Finding the thickness of a film with (110) faces that gives GaAs (zinc blende) a desired surface energy

For GaAs (zinc blende), the thickness of a film with (110) faces is sought at which its surface energy comes to 0.558 J/m², within 0.004 J/m², by means of PBE calculations performed with the unnamed code. Calculations are available only at 4.1, 8.1, 12.2 and 16.3 Å, so the answer can be given only in terms of these settings.

The search begins at 12.2 Å, where the calculation yields 0.569 J/m².
With the value too high and only one point available, it is unclear which way the setting should move, so a further run is made at 8.1 Å, where the result is 0.558 J/m².
No further calculation is required, as this result already lies within the tolerance.